AlIr (CsCl type): finding the strain along [111] under uniaxial stress that gives the wanted Fermi velocity

I wanted the strain along [111] under uniaxial stress at which AlIr (CsCl type) has a Fermi velocity of 5.265 ×10⁵ m/s, to within 0.005 ×10⁵ m/s. To find it, I ran r2SCAN in VASP. Structure relaxation was done earlier with LDA, and I kept those structures here. Runs are possible at -3, -2, -1 and 0 % and at no other settings.

Starting at 0 %, I get 5.163 ×10⁵ m/s. The next run uses −2 % and gives 5.219 ×10⁵ m/s. I chose it because the first run, made at the extreme setting, gave a result that was too low, so only settings on one side were left. The linear estimate from the last two points is about −3.6 %. I ran the closest available setting, −3 %, and got 5.266 ×10⁵ m/s. This lies within the tolerance, which ends the search after three runs.